### Which of the crystals of space group Pmm2 comes closest to the wanted formation energy

This page tracks a search through 12 crystals of space group Pmm2 for a formation energy of -0.68 eV/atom within 0.03 eV/atom, with each candidate calculated separately in the unnamed plane-wave code at the PBEsol level.

The table below collects the mean nearest-neighbour distance for every candidate, taken from earlier calculations.

| candidate | mean nearest-neighbour distance (Å) |
|---|---|
| TaWMo2N4 | 2.16 |
| AlTlAsP | 2.47 |
| VW2MoC4 | 2.16 |
| AgAu3 | 2.85 |
| TiCoIrRuSi8 | 2.40 |
| AlBPN | 1.78 |
| Ti2Al3Rh | 2.71 |
| Ag3AuBi3Sb | 2.95 |
| Ta2NbPS10 | 2.28 |
| AgAuHg2 | 2.93 |
| Ti4TeO7 | 1.95 |
| In3Sb2P | 2.67 |

The choice is guided by a pattern seen in earlier results for crystals of space group Pmm2: a larger mean nearest-neighbour distance mostly comes with a higher formation energy.

A first calculation for TiCoIrRuSi8 gives a formation energy of -0.46 eV/atom. That is too high, so a crystal with a smaller mean nearest-neighbour distance is next: Ta2NbPS10, whose mean nearest-neighbour distance is 2.28 Å. It gives -0.40 eV/atom. Contrary to the rule of thumb, Ta2NbPS10 takes us further from the target, which shows that the mean nearest-neighbour distance alone does not decide the outcome. We carry on from here. Because the result is too high, we choose TaWMo2N4 next, whose mean nearest-neighbour distance of 2.16 Å is smaller. Its value is -0.67 eV/atom. This crystal therefore fulfils the search, which ends after three runs.